Which of 10 crystals of space group R3m that contain arsenic has a shear modulus of 38 GPa, to within 1 GPa? The shear modulus is calculated with PET-MAD-S 1.6 in UPET, one candidate at a time.

Earlier calculations have provided the mean nearest-neighbour distance for every candidate. These are collected in the following table.

| candidate | mean nearest-neighbour distance (Å) |
|---|---|
| In5AsN4 | 2.1993 |
| CuGeAsS | 2.2870 |
| AlB4As2P3 | 2.0343 |
| K4BeAsP | 2.7635 |
| In7Sb2As4P | 2.6467 |
| Al3Ga2SbAs4 | 2.4726 |
| Mg2AsBr | 2.5492 |
| AlInB2As4 | 2.2201 |
| Al7As6P | 2.4393 |
| Al5Sb3As2 | 2.5502 |

In earlier results for crystals of space group R3m that contain arsenic, those with a larger mean nearest-neighbour distance have mostly had a lower shear modulus, so we choose candidates with this in mind.

For the first candidate, Al5Sb3As2, we obtain a shear modulus of 31 GPa. Too low, so a smaller mean nearest-neighbour distance is wanted. We take Al3Ga2SbAs4 (2.4726 Å), which yields 38 GPa. With this result we have found the crystal sought, and the search ends.